Calculations with MACE-MPA-0 in MACE 0.3.16 were made, one candidate at a time, to find which of 10 crystals of space group R3m reached a maximum zone-centre phonon frequency without LO shift of 605 cm⁻¹, within 20 cm⁻¹.

Earlier calculations had provided the volume per atom for every candidate. These values are given in the following table.

```
candidate,volume per atom (Å³)
Al7Sb3P4,24.134
Al5As2P3,21.710
TaNb3C3,12.528
TiV2Si2C5,11.508
In5AsP4,27.257
Ga3In4As5P2,26.406
TiCrC,10.963
ZnIrAs2,22.273
Ti4VCN4,9.478
NaAuBrCl,30.622
```

For crystals of space group R3m, a larger volume per atom had mostly coincided with a lower maximum zone-centre phonon frequency without LO shift in earlier results, so candidates were selected with this in mind.

The first candidate was ZnIrAs2, whose maximum zone-centre phonon frequency without LO shift came out as 232 cm⁻¹.

Since the result was too low, the next candidate was chosen with a smaller volume per atom. This was Ti4VCN4 (9.478 Å³), which gave 594 cm⁻¹.

The search therefore ended with this crystal, which came within the tolerance of the target.